The task is to identify which of 10 crystals that contain silicon has a mean nearest-neighbour distance of 2.5391 Å, within 0.0200 Å. The mean nearest-neighbour distance is calculated for one candidate at a time with r2SCAN in the unnamed plane-wave code.

Known values of the mean atomic mass for the candidates are as follows.

| candidate | structure | mean atomic mass (u) |
|---|---|---|
| NbWSi2C4 | P3m1 | 47.6 |
| Ti3Ni3SiGe2 | P-6 | 54.8 |
| Pd3Pt3Si2Ge | Pm | 114.8 |
| Cu7Si | Fm-3m | 59.1 |
| TiWSiC3 | P3m1 | 49.3 |
| CdCuAgSiS4 | I-4 | 55.0 |
| Nb2VSi6 | C222 | 45.0 |
| SiC3O8 | C2 | 16.0 |
| Co4Si3Ge | R3 | 49.1 |
| SiSn5 | P-3m1 | 103.6 |

Among crystals that contain silicon, a higher mean atomic mass has in earlier results mostly gone with a larger mean nearest-neighbour distance. The choice of candidates is guided accordingly. The first candidate is Ti3Ni3SiGe2, whose mean nearest-neighbour distance comes out as 2.4160 Å. With the result too low, a candidate with a higher mean atomic mass is selected, namely Cu7Si at 59.1 u. It yields 2.5343 Å. This is the crystal in question, and no further candidates are examined.